**MnTe (NiAs type): finding the biaxial strain in the (0001) plane that gives a chosen maximum atomic spin moment**

Which biaxial strain in the (0001) plane brings the maximum atomic spin moment of MnTe (NiAs type) to 3.80 μB, within 0.01 μB? Calculations with PBEsol, carried out in VASP, settle this. Runs are possible at -1, 0, +1 and +2 % and at no other setting.

The search starts at 0 %, where the value is 3.74 μB.

The first result is too low. A second run at +1 % is needed to see the trend, and it gives 3.77 μB.

The last two runs define a straight line. It meets the target at roughly +2.0 %, so the next run is at +2 %. The value is 3.80 μB.

The result falls within the tolerance around the target. The search is complete after three runs.

The table below lists all runs described above in the order in which they were made.

<table>
<tr><th>strain (%)</th><th>max. spin moment of an atom (μB)</th></tr>
<tr><td>0</td><td>3.74</td></tr>
<tr><td>1</td><td>3.77</td></tr>
<tr><td>2</td><td>3.80</td></tr>
</table>